# AlGaInP3 (P3m1): locating a target mean nearest-neighbour distance as a function of biaxial strain in the (0001) plane

The biaxial strain in the (0001) plane at which the mean nearest-neighbour distance of AlGaInP3 (P3m1) reaches 2.4028 Å, within 0.0010 Å, is determined from r2SCAN calculations performed with the unnamed plane-wave code. The accessible settings were limited to -2, -1, 0, +1 and +2 %, and no intermediate values were considered.

At 0 %, a value of 2.3919 Å is obtained.

The value obtained so far was too low. Since stretching a crystal usually moves its atoms apart, the search was moved to +1 %, where 2.3978 Å was obtained.

A straight line through the last two runs reaches the target at about +1.8 %. The nearest available setting, +2 %, gives 2.4035 Å.

The result falls within the tolerance, and the search was terminated at this point.